Calculations with EDIP in LAMMPS 22 Jul 2025 serve to establish the biaxial strain in the (0001) plane at which SiC (R3m) attains a density of 3.15 g/cm³, within 0.01 g/cm³. The available runs are restricted to the settings -2.4, -1.2, 0, +1.2 and +2.4 %.

A first calculation at −2.4 % gives 3.33 g/cm³. The last value was too high. Because stretching a crystal usually lowers its density, the search continued at −1.2 %, where the value is 3.27 g/cm³. A straight line through the last two runs reaches the target at about +1.2 %. The nearest available setting is +1.2 %, which gives 3.15 g/cm³. This meets the target within the tolerance, and the search is concluded.